For Li2TiF6 (P4_2/mnm), the biaxial strain in the (001) plane required to bring the maximum zone-centre phonon frequency without LO shift to 696.4 cm⁻¹, within 0.9 cm⁻¹, was established by a series of PBEsol calculations with Quantum ESPRESSO. Only the settings -4.5, -3, -1.5 and 0 % could be sampled in the calculations.

The search was started at 0 %, where 694.8 cm⁻¹ was found. The first run was performed at an end of the range of settings and fell short of the target. The remaining candidates therefore lay on one side only, and the calculation was repeated with -3 %, giving 703.5 cm⁻¹.

The target lies between the results at -3 % and 0 %, so -1.5 % was chosen next. It gave 699.1 cm⁻¹. Although the target of 696.4 cm⁻¹ is bracketed by the results for the neighbouring settings -1.5 % and 0 %, both deviate from it by more than the tolerance. The best agreement is found for 0 %, with 694.8 cm⁻¹. By linear interpolation, the target would be reached at roughly -0.6 %.

The following table collects every run described in this section, in the sequence in which it was carried out.

```
strain (%)  max. phonon at Γ, no LO shift (cm⁻¹)
0                                          694.8
-3                                         703.5
-1.5                                       699.1
```